Here we have 14 crystals that contain iron, and we want the one whose Debye temperature is 394.0 K, give or take 6.0 K. The Debye temperature of each candidate gets calculated with PET-OMat-S in UPET, one after the other. The table below lists the volume per atom of each candidate, known from earlier calculations.

| candidate | volume per atom (Å³) |
|---|---|
| Mn3Fe6SiGe2 (Immm) | 11.270 |
| FeNi2 (P-6m2) | 11.066 |
| MnFe6Pt (Cmmm) | 12.069 |
| MnFe2Ni5Pt2 (P4mm) | 12.343 |
| Sc2Fe3Ru3C2 (P-4m2) | 12.501 |
| FeCo4Ni3 (P-4m2) | 10.924 |
| MnFeCo2 (I-4m2) | 10.901 |
| Ga2FeNi5N2 (I4/mmm) | 10.798 |
| NbFeBi (half-Heusler) | 18.841 |
| MnFeNi2 (Pmmm) | 11.715 |
| ScFe2RuO6 (R3) | 11.021 |
| Fe3Ni2Pt (C2/m) | 12.152 |
| La2ScFeO6 (R-3) | 12.758 |
| FeCo2Cu (P4/mmm) | 11.295 |

Here is what guides the choice: among crystals that contain iron, a larger volume per atom mostly goes with a lower Debye temperature, going by earlier results.

The first candidate is MnFe6Pt, and it gives 374.6 K.

This undershoots. The search turns to FeCo2Cu, whose volume per atom is smaller at 11.295 Å³. The result is 439.9 K.

A linear estimate from the last two results suggests a volume per atom of roughly 11.839 Å³. The nearest remaining candidate is MnFeNi2, with 11.715 Å³, and it gives 397.2 K.

Here we have it: this crystal is the one we wanted.